A survey of crystals of space group P6_3/mmc in search of a wanted shear modulus

Which of 10 crystals of space group P6_3/mmc has a shear modulus of 107 GPa, within 3 GPa? We answer this by calculating candidates one by one with MACE-MPA-0+D3(BJ) in MACE 0.3.16.

We begin from the formation energy of each candidate, known from earlier calculations and shown in the table below.

```
candidate  formation energy (eV/atom)
RbNiCl3                       -1.3779
InTe                          -0.2685
YAlO3                         -3.4613
ScAlO3                        -3.4992
Cs3AgO                        -0.6751
InS                           -0.6177
ScN                           -1.9861
RbZnCl3                       -1.6885
NaAgCO3                       -1.3836
InSe                          -0.5066
```

Since earlier results for crystals of space group P6_3/mmc show that a higher formation energy mostly goes with a lower shear modulus, this trend serves as a guide in the search. The first candidate is InTe, and its shear modulus comes out as 12 GPa. That falls short, so a crystal with a lower formation energy is next. For YAlO3, with a formation energy of -3.4613 eV/atom, we find 82 GPa. Since the result is too low, we move to ScAlO3, whose formation energy of -3.4992 eV/atom is lower. Its result is 105 GPa. That settles the search: this crystal is the one that was looked for.